We seek the biaxial strain in the (010) plane at which the mean nearest-neighbour distance of TaPtTe5 (Cmcm) reaches 2.770 Å within 0.003 Å, using calculations with rev-vdW-DF2 in VASP. Calculations are available only at -3, -1.5, 0, +1.5 and +3 %.

A first run at −1.5 % gives 2.718 Å. Because stretching a crystal usually moves its atoms apart, a value that is too low calls for 0 %. This gives 2.734 Å. A straight line through the last two runs reaches the target at about +3.4 %. The nearest available setting, +3 %, gives 2.768 Å. The result matches the target of 2.770 Å within tolerance, and no further runs are needed.